Which of 10 films with (110) faces has an electron affinity of 1.0 eV, within 0.2 eV? To answer this, the candidates are calculated one at a time with PBEsol in the unnamed plane-wave code.

The following table collects known values. It lists the band gap of each candidate, as found in earlier calculations.

\begin{tabular}{lrrr}
\hline
candidate & crystal structure & film & band gap (eV) \\
\hline
GaAlN2(110) & P4/mmm & 8.3 Å & 0.980 \\
SiGe(110) & zinc blende & 9.8 Å, H-capped & 0.977 \\
YPO4(110) & I4\_1/amd & 7.3 Å & 4.737 \\
C(110) & diamond & 8.8 Å, H-capped & 2.130 \\
LiF(110) & rock salt & 4.3 Å & 5.782 \\
Cs2Pt3Se2S2(110) & Fmm2 & 5.6 Å & 0.301 \\
Sn3Se3S2O(110) & – & 8 Å, O at the surface & 0.601 \\
AlGa2Sb3(110) & C222\_1 & 17.4 Å & 0.564 \\
BSbO4(110) & I4\_1/amd & 8.9 Å & 1.530 \\
K2O(110) & antifluorite & 9.0 Å & 1.166 \\
\hline
\end{tabular}

For films with (110) faces, a larger band gap mostly goes with a smaller electron affinity. The search uses this as a guide.

First, AlGa2Sb3(110) is calculated. The result is 4.1 eV. Since this is too high, YPO4(110) is chosen next. Its band gap, 4.737 eV, is larger. It gives 2.6 eV. The result is too high. The next candidate is LiF(110), with a larger band gap of 5.782 eV. It gives 1.1 eV. This crystal fits. Three runs were made in all.